At which biaxial strain in the (0001) plane does Zn2GeSnO6 (R3) reach a band gap of 2.54 eV, within 0.02 eV? We settle this with r2SCAN calculations done in VASP 6.6.1. The calculations can be done at 0, +0.75, +1.5 and +2.25 % and at no other settings.

Our first calculation was done at +2.25 %. It gives 2.20 eV. The first run already used the setting at the end of the range, and its value came out too low. Only settings on one side remain, so the next run used +0.75 %, which gave 2.42 eV.

A linear estimate from the two most recent runs gives about −0.07 %. The nearest available setting is 0 %, which yields 2.53 eV. That meets the target of 2.54 eV within the tolerance, which ends the search after three runs.